The goal is a crystal with a Debye temperature of 189.45 K, within 10.00 K, from among 10 crystals of space group P4/mmm. Each candidate is computed separately using PET-OMat-S in UPET. Earlier calculations provide the following mean nearest-neighbour distance for the candidates.

```
candidate   mean nearest-neighbour distance (Å)
HfZn2Ga                                   2.828
HfTaRu4Si4                                2.471
Ti4Co4NiRu                                2.540
In2AgSn                                   3.152
Mn4In5Ni                                  2.826
LuPtSn2                                   3.112
Sc2V2CuPt                                 2.744
TiAl5Ir                                   2.600
Ti2TaRu4Mo                                2.687
NiCu2Pt                                   2.599
```

Earlier results for crystals of space group P4/mmm show that those with a larger mean nearest-neighbour distance mostly have a lower Debye temperature. This guides the choice. HfTaRu4Si4 is calculated first and gives a Debye temperature of 352.62 K. The value lies above the target. Next comes HfZn2Ga, which has a larger mean nearest-neighbour distance, namely 2.828 Å, and gives 313.56 K. To bring the value down, a candidate with a larger mean nearest-neighbour distance is taken: LuPtSn2, at 3.112 Å. The result is 190.74 K. The search is complete. This crystal is the one that was looked for.